**Target volume per atom of YAl3O6 (R3): scan over strain along [0001] under uniaxial stress**

This search looked for the strain along [0001] under uniaxial stress at which YAl3O6 (R3) had a volume per atom of 9.69 Å³, within 0.01 Å³. All runs used r2SCAN in VASP. The available settings were 0, +0.8, +1.6 and +2.4 %, and no runs were made at other values.

We started at +2.4 %, which gave 9.74 Å³.

The result was too high, and it is known that stretching a crystal usually gives it more volume. The search therefore moved to +0.8 %, which gave 9.63 Å³.

A straight line through the last two runs reached the target at about +1.67 %. The nearest available setting was +1.6 %, which gave 9.69 Å³.

With this result inside the tolerance, the search was complete after three runs.